For ScGaO3 (R32), which biaxial strain in the (0001) plane brings the minimum direct gap to 3.483 eV, within 0.030 eV? We calculate it with PBE, using VASP. Only -1, 0, +1 and +2 % are possible settings for a run here.

At 0 % the result is 3.701 eV. That is too high. One run does not tell us which way to go, so we try +1 % next and get 3.479 eV. That lands within the tolerance around the target 3.483 eV, and we stop. If we interpolate, the exact value 3.483 eV falls at roughly +0.98 %.